**Finding the share of B replaced by Al that gives BN (wurtzite) a set maximum zone-centre vibration frequency**

At which share of B replaced by Al does the maximum zone-centre vibration frequency of BN (wurtzite) come to 757.11 cm⁻¹, within 20.00 cm⁻¹? We find out with PBE in the unnamed plane-wave code. We restrict the search to the settings we can compute, which are 0, 16.7, 66.7, 83.3 and 100 %.

Run one uses 66.7 % and yields 887.26 cm⁻¹. This is above the target. We do not yet know the direction, so a second run at 100 % follows. It yields 711.71 cm⁻¹. Between 66.7 % and 100 % the value crosses the target. At 83.3 %, inside this range, we find 788.03 cm⁻¹. We find no suitable setting. The target of 757.11 cm⁻¹ falls between the results for the neighbouring settings 83.3 % and 100 %. Both lie outside the tolerance. Of the two, 83.3 % comes closest with 788.03 cm⁻¹. Interpolating in a straight line, we estimate the target at about 90 %.